# Matching a wanted Young's modulus within crystals of two elements

Among 9 crystals of two elements, find one with a Young's modulus of 220.94 GPa (tolerance 7.00 GPa). Calculations: PET-MAD-S 1.6 in UPET 0.3.1, one candidate per run.

The mean nearest-neighbour distance of every candidate is already known from previous calculations:

\begin{tabular}{lrr}
\hline
candidate & structure & mean nearest-neighbour distance (Å) \\
\hline
Si11Ge & Cm & 2.36 \\
V2C & CdI2 type & 2.01 \\
LiAg & CsCl type & 2.73 \\
AlS & Pnnm & 2.30 \\
AgMo3 & P2/m & 2.63 \\
InP & rock salt & 2.75 \\
CaCd & CsCl type & 3.30 \\
WN & wurtzite & 1.97 \\
Pt4Ru & I4/mmm & 2.72 \\
\hline
\end{tabular}

Earlier results for crystals of two elements show that a larger mean nearest-neighbour distance mostly goes with a lower Young's modulus, which guides the choice here.

1. First candidate Si11Ge, result 135.29 GPa.
2. As the value fell short of the target, WN, whose mean nearest-neighbour distance is smaller at 1.97 Å, was calculated next and gave 222.09 GPa.

So this one matches 220.94 GPa, and the search ends here.